## Finding the biaxial strain in the (001) plane that gives SnO2 (rutile) a chosen minimum direct gap

The biaxial strain in the (001) plane is varied until the minimum direct gap of SnO2 (rutile), calculated with WC in FLEUR, lies within 0.010 eV of 0.620 eV. The crystal structures come from an earlier relaxation with PBE. The choice is limited to -2, -1, 0, +1 and +2 %, since runs are possible only there.

At +1 %, the first run gives 0.467 eV. The result lies below the target, and one run cannot tell which way to move. Trying +2 % gives 0.408 eV. A straight line through the last two runs reaches the target at about -1.6 %. The nearest available setting, -2 %, gives 0.704 eV. Through the last two results, a straight line meets the target at about -0.9 %, so the next run is at -1 %. It gives 0.616 eV. The result is within the tolerance, and no further run is needed.